# Selecting from crystals of space group Pm by mean nearest-neighbour distance

Using PBEsol in VASP, we calculate the mean nearest-neighbour distance of 13 crystals of space group Pm one at a time until we find one that reaches 2.09 Å within 0.03 Å.

We already know the mean atomic mass of all the candidates, and it is given in the following table.

```
candidate     mean atomic mass (u)
Ni4SiGe3                      60.1
MgCdSn2O4                     54.8
Si2Ge3SnN8                    36.1
Ga7BN8                        38.2
Fe2Ni5Pd4Pt                   85.5
AlGa7Sb2As5P                  72.8
Al2AsN                        35.7
Hg4TeSeS2                    134.1
Y4S3O3                        50.0
MgZn7O8                       38.1
MgZnCd2TeS3                   67.3
CrFeB7C                       19.6
Al5GaSbAs5                    58.4
```

Since earlier results for crystals of space group Pm mostly pair a higher mean atomic mass with a larger mean nearest-neighbour distance, we can use the mean atomic mass to steer the search among these candidates. The first candidate is Fe2Ni5Pd4Pt, and the calculation gives a mean nearest-neighbour distance of 2.52 Å. Since the result is too high, Ga7BN8 comes next. Its mean atomic mass of 38.2 u is lower. The calculation gives 1.83 Å. A straight line through the last two results puts the target at a mean atomic mass of about 56.0 u. Of the crystals left, MgCdSn2O4 comes nearest, with 54.8 u, and it gives 2.08 Å. Since this is within the tolerance of the target, this crystal is the one we were looking for.